### Matching a set electron affinity within sheets that contain tin

Using r2SCAN+rVV10 in VASP, the electron affinity is calculated candidate by candidate until one of the 12 sheets that contain tin comes within 0.070 eV of 4.279 eV. Before these calculations, the crystal structures had been relaxed with rev-vdW-DF2.

For each candidate, the band gap is already known from earlier calculations:

| candidate | form | band gap (eV) |
|---|---|---|
| SnO | single layer | 3.350 |
| SnPbO2 | single layer | 2.905 |
| Sn2BiSb3Te8 | single layer | 0.819 |
| GeSnBi4Te8 | 2 layers | 0.753 |
| GeSnSeS | single layer | 0.841 |
| Sn2PbO3 | 2 layers | 1.653 |
| SnSe | single layer | 1.142 |
| HfSnO3 | 2 layers | 2.833 |
| MnSnP2S6 | 2 layers | 1.569 |
| SnSO4 | 2 layers | 4.228 |
| Sn2SeS | single layer | 1.191 |
| Sn2TeSe | single layer | 0.864 |

Within sheets that contain tin, earlier results point to a smaller electron affinity for those with a larger band gap, in most cases. This serves as a guide in the search.

Starting with SnSO4, the calculation gives 4.162 eV. Since the value is below the target, a candidate with a smaller band gap is chosen: SnO, at 3.350 eV. Its result is 2.405 eV. The result for SnO moved away from the target, against the rule of thumb, so band gap is not all that counts. The search goes on. With the result too low, GeSnBi4Te8 follows, having a smaller band gap of 0.753 eV. It gives 4.303 eV. GeSnBi4Te8 meets the target with 4.303 eV, close enough to 4.279 eV, after three runs.